The goal here is to find the biaxial strain in the (100) plane at which Ge4SnTe4Se (R3m) has a mean nearest-neighbour distance of 2.7876 Å, within 0.0030 Å. We answer this with r2SCAN+rVV10, using VASP. The set of allowed settings is limited to -3, -2, -1 and 0 %.

As a starting point, we take 0 %. The result is 2.8179 Å. We know that stretching a crystal usually moves its atoms apart. With the current value too high, this points to -1 % as the next setting, which gives 2.8069 Å. The last two runs define a straight line, which crosses the target at about -2.8 %. At -3 %, the nearest available setting, the result is 2.7648 Å. Following a straight line through the last two points, the target should lie near -1.9 %. So the next run is at -2 %, the closest setting, and gives 2.7882 Å. Since this is close enough to 2.7876 Å, the search is complete.